Looking for a crystal with a chosen basal-plane lattice thermal conductivity at 300 K among crystals that contain selenium

The question here was which of the 8 crystals that contain selenium reaches a basal-plane lattice thermal conductivity at 300 K of 19.50 W/(m K) to within 0.70 W/(m K). I used PET-MAD-S 1.6 in UPET and calculated the candidates one after the other.

Since the mean atomic mass was already available for all candidates, I collected it in this table.

| candidate | mean atomic mass (u) |
|---|---|
| MgCdSe2 (R-3m) | 73.7 |
| Zn2TeSe (P-4m2) | 84.3 |
| Zn3Cd2SeS4 (I-4m2) | 62.8 |
| Zn6SeS5 (P3m1) | 52.6 |
| Zn3Cd3Se2S4 (P3m1) | 68.3 |
| Ba3SeS2 (P-3m1) | 92.5 |
| MgHgSe2 (P-4m2) | 95.7 |
| Zn3SeS2 (I-4m2) | 56.5 |

I chose the next candidate based on earlier results for crystals that contain selenium, where a higher mean atomic mass usually comes with a lower basal-plane lattice thermal conductivity at 300 K.

For Ba3SeS2, the first candidate, I got a basal-plane lattice thermal conductivity at 300 K of 4.31 W/(m K). To bring the result up, I went to Zn3Cd2SeS4, which has a lower mean atomic mass (62.8 u). Its result was 5.60 W/(m K). Because the result was too low, I looked for a lower mean atomic mass and chose Zn6SeS5 at 52.6 u. I got 19.12 W/(m K). So this is the crystal I was searching for, and I stopped at this point.